The task is to identify, from 12 crystals of four elements, a crystal whose formation energy equals -0.44 eV/atom within 0.10 eV/atom. I proceed candidate by candidate, calculating the formation energy with LDA in VASP 6.6.1.

The following table summarises the mean nearest-neighbour distance of each candidate, taken from calculations carried out earlier.

```
candidate           mean nearest-neighbour distance (Å)
K2TaVS6 (P4/mmm)                                 2.5102
Ti5TaSi2C4 (P-3m1)                               2.1869
MgAg4Pt4Pb3 (Pmm2)                               2.7916
MgZn3PbS5 (R3m)                                  2.3648
Ca2TiBiO6 (Fm-3m)                                2.1216
Ca2ZrHfO6 (P4/mmm)                               2.1867
Zr2Hf2Ti3N7 (R3m)                                2.1701
K2TaNbSe6 (P4/mmm)                               2.7115
LaYCu2O4 (P2/m)                                  1.9117
TaWSe2S2 (P3m1)                                  2.4614
BaHfAl2O6 (R32)                                  1.9721
YInAg2Te4 (I-4)                                  2.7562
```

Earlier results for crystals of four elements show that those with a larger mean nearest-neighbour distance mostly have a higher formation energy. I use this to guide the choice of the next candidate.

1. A first calculation, for Ca2TiBiO6, gives -2.60 eV/atom.
2. The result is below the target. Moving to a larger mean nearest-neighbour distance, I took K2TaNbSe6, at 2.7115 Å, which gives -0.78 eV/atom.
3. As the value is too low, I went on to MgAg4Pt4Pb3, whose mean nearest-neighbour distance of 2.7916 Å is larger. The calculation gives -0.07 eV/atom.
4. A straight line through the last two results puts the target at a mean nearest-neighbour distance of about 2.7499 Å. Of the remaining candidates, YInAg2Te4 comes nearest, at 2.7562 Å, and it gives -0.41 eV/atom.

The search is over: this is the crystal that meets the target of -0.44 eV/atom.